### The thickness of a film with (10-10) faces required for a chosen band gap in ZnSe (wurtzite)

The band gap of ZnSe (wurtzite) depends on the thickness of a film with (10-10) faces. We seek the setting that gives 2.3 eV, within 0.1 eV, using calculations with PBEsol in VASP. The admissible settings for a run are 3.4, 6.9, 10.3 and 13.8 Å. No other values can be treated.

The calculation at 10.3 Å, our starting point, gives 1.7 eV. This value is too low. One run alone cannot show which way to go, so we next calculate at 13.8 Å, with the result 1.6 eV.

The value has moved the wrong way, so the next setting, 6.9 Å, lies on the other side. It gives 1.9 eV. We have moved the right way but have not yet gone far enough. A run at 3.4 Å gives 2.3 eV. The result therefore meets the target within the tolerance. In total, four runs were needed.